Target Fermi velocity among crystals that contain silver

This page records a search among 9 crystals that contain silver for a Fermi velocity of 9.52 ×10⁵ m/s, with a tolerance of 0.40 ×10⁵ m/s. Each candidate is calculated in turn with rev-vdW-DF2 in VASP. The geometries used here come from an earlier relaxation with r2SCAN.

We already have the mean atomic mass for all the candidates. It is given in the table below.

| candidate | mean atomic mass (u) |
|---|---|
| CuAg (P4/nmm) | 85.71 |
| HfAg3 (Cu3Au type) | 125.53 |
| Cu2AgSn (P-6m2) | 88.42 |
| ZrAg (P4/nmm) | 99.55 |
| VAg3 (Cu3Au type) | 93.64 |
| InAg3 (P-3m1) | 109.61 |
| TaAg3 (Cu3Au type) | 126.14 |
| Ag3W (Cu3Au type) | 126.86 |
| NbAg3 (Cu3Au type) | 104.13 |

For crystals that contain silver, previous results suggest that the Fermi velocity is usually lower when the mean atomic mass is higher. This steers the search.

We start with ZrAg, which gives 4.84 ×10⁵ m/s.

Too low, then, so we look for a lower mean atomic mass and pick Cu2AgSn (88.42 u). The result is 9.50 ×10⁵ m/s.

The result meets the target of 9.52 ×10⁵ m/s, so this is the crystal we wanted.